Target: a minimum direct gap of 3.134 eV within 0.100 eV, among 10 crystals of space group F-43m. Each candidate is calculated in turn with PBE in ABINIT 10.8.3.

Each candidate's mean atomic mass is known beforehand and listed below.

\begin{tabular}{lr}
\hline
candidate & mean atomic mass (u) \\
\hline
Mg4SiSnO8 & 26.57 \\
Al5AgSe8 & 62.47 \\
TiSiO4 & 23.32 \\
MgZnAl4O8 & 23.26 \\
ZrSiO4 & 30.55 \\
HfSiO4 & 45.10 \\
Al4CdSnO8 & 33.36 \\
ZnAl4CdO8 & 29.55 \\
CsKSnCl6 & 55.94 \\
MgZnIn4O8 & 48.35 \\
\hline
\end{tabular}

The choice is guided by earlier results for crystals of space group F-43m: where the mean atomic mass is higher, the minimum direct gap is mostly smaller. Starting with MgZnIn4O8 gives 1.506 eV. Too low. Next is Al4CdSnO8, whose mean atomic mass is lower at 33.36 u, giving 1.635 eV. The result is too low, so MgZnAl4O8 follows, with a lower mean atomic mass of 23.26 u. It yields 4.369 eV. A linear estimate from the last two results places the target near a mean atomic mass of 27.82 u. The closest remaining candidate is Mg4SiSnO8, at 26.57 u, giving 3.068 eV. The result is within the tolerance, and this crystal is the one sought.